Using the unnamed code with LDA, we searched for the isotropic strain that brought the volume per atom of CsSnI3 (cubic perovskite) to 40.81 Å³, within a tolerance of 0.20 Å³. Only the settings -3, -2.4, -1.8, -1.2, -0.6 and 0 % were available for the calculations.

We started at 0 % and obtained 43.86 Å³. The next step followed from the fact that a stretched lattice has more volume per atom. Given that the value so far was too high, -1.2 % was evaluated and produced 42.30 Å³. A straight line through the last two runs reached the target at about -2.35 %. The nearest available setting, -2.4 %, gave 40.78 Å³. The result was accordingly accepted as matching the target of 40.81 Å³, and the search was stopped.